## Pressure that gives NiSi2 (fluorite) the wanted minimum optical phonon frequency

At which pressure does the minimum optical phonon frequency of NiSi2 (fluorite) come to 330 cm⁻¹? The answer is found by calculations with r2SCAN in GPAW 26.7.0. A deviation of up to 1 cm⁻¹ is accepted. Only the settings 0, 1.5, 3 and 4.5 GPa are available for runs.

At 0 GPa, the first run gives 318 cm⁻¹. With 1.5 GPa, the second run gives 324 cm⁻¹. It is chosen because the first run, made at the end of the range, gave a value that is too low. Only one side of the range was left to search. The linear estimate through the two latest points is 3.0 GPa. Rounded to an available setting, this is 3 GPa. The calculation there gives 330 cm⁻¹. The result is close enough to the target. The search finishes after three runs.

The following table summarizes every run. Rows follow the order in which the runs were made.

```
pressure (GPa)  min. optical phonon at Γ (cm⁻¹)
0                                           318
1.5                                         324
3                                           330
```